Finding the pressure that gives SrTiNbSnO6 (F-43m) a target mean nearest-neighbour distance

The question is at which pressure the mean nearest-neighbour distance of SrTiNbSnO6 (F-43m) reaches 2.1354 Å, within 0.0020 Å. I approached it with PBE calculations in CP2K. The available settings are limited to 0, 2.5, 5 and 7.5 GPa, so the answer has to be taken from among these.

At 0 GPa, the calculation gives 2.1679 Å. At this point the result is too high. It is known that pressure usually brings the atoms closer together, so the search moves to 5 GPa. This gives 2.1462 Å. Linearly, the target would be reached at about 7.5 GPa. The nearest setting available is 7.5 GPa, and it yields 2.1364 Å. This agrees with 2.1354 Å within the tolerance, so no further runs are needed.